The in-plane stress of Al2GaN3 (Cm) is to be brought to 1.871 GPa, within 0.300 GPa, by choosing the biaxial strain in the (001) plane. Each run is a MACE-MPA-0 calculation in MACE 0.3.16. Restrict the search to -1, -0.5, +0.5 and +1 %, since these are the only settings at which runs can be carried out.

The first run, at +1 %, gives 3.287 GPa. At present the value is too high. It is known that more stretching needs more tensile stress, so the search moves to +0.5 %. This gives 1.676 GPa. That is close enough to the target, so we stop here.